### SrS (rock salt): setting the band gap by thickness of a film with (001) faces

Target: a band gap of 2.81 eV for SrS (rock salt), within 0.01 eV. The setting varied is thickness of a film with (001) faces, and each run uses r2SCAN in VASP. The geometries used were relaxed with LDA in advance. Calculations are restricted to 8.9, 11.8, 14.8 and 17.7 Å, with no values in between.

At 8.9 Å, the first result is 2.88 eV.

The first run used a setting at one end of the available range, and its value was too high. Only settings on one side therefore remain, and the next is 14.8 Å, which gives 2.77 eV.

The results at 8.9 Å and 14.8 Å lie either side of the target, so 11.8 Å comes next. It returns 2.81 eV.

That is close enough to 2.81 eV, and the search finishes here.

For reference, the runs are tabulated here in the sequence in which they were made.

| thickness (Å) | band gap (eV) |
|---|---|
| 8.9 | 2.88 |
| 14.8 | 2.77 |
| 11.8 | 2.81 |